## A search over biaxial strain in the (001) plane for a target strain normal to the plane in ScPO4 (I4_1/amd)

At which biaxial strain in the (001) plane does ScPO4 (I4_1/amd) reach a strain normal to the plane of −0.297 %, within 0.060 %? We determine this by LDA calculations with SIESTA. In this protocol, the allowed settings are fixed to -1, -0.5, +0.5 and +1 %. Intermediate settings cannot be run.

The first run, at −0.5 %, gives 0.312 %. Known from physics: a crystal that is stretched in a plane usually gets thinner across it. With the current value too high, the search moves to +1 % and obtains −0.580 %. A straight line through the last two runs reaches the target at about +0.52 %. The nearest available setting is +0.5 %, which gives −0.295 %. That is close enough to the target, and no further run is needed.